Goal: a volume per atom of 21.045 Å³ for HgPbS2 (R3m), within 0.080 Å³, by adjusting the pressure. Calculations: LDA, CP2K 2026.2. I have 0, 1.5, 3, 4.5 and 6 GPa to choose from when setting up runs, and nothing in between.

I began with 0 GPa and got 22.281 Å³.
The result so far is too high. Since pressure lowers the volume per atom, I moved to 3 GPa, which gives 21.435 Å³.
From a linear estimate over the last two runs, the target should be near 4.4 GPa. The nearest setting I can use is 4.5 GPa: 21.069 Å³.
This meets the target of 21.045 Å³ within the tolerance, and I stopped after three runs.